We want the biaxial strain in the (0001) plane at which Mg3InAg4 (R-3m) has a mean nearest-neighbour distance of 2.8810 Å, to within 0.0020 Å, and we find it with SevenNet-l3i5 calculations in SevenNet. Results can be obtained for -0.5, 0, +0.5 and +1 % and nothing in between.

At 0 %, the first calculation comes out at 2.8696 Å. Since the result falls short and one run says nothing about the direction, we try -0.5 %, which gives 2.8808 Å. That does it. At -0.5 %, the result of 2.8808 Å meets the target of 2.8810 Å, after two runs.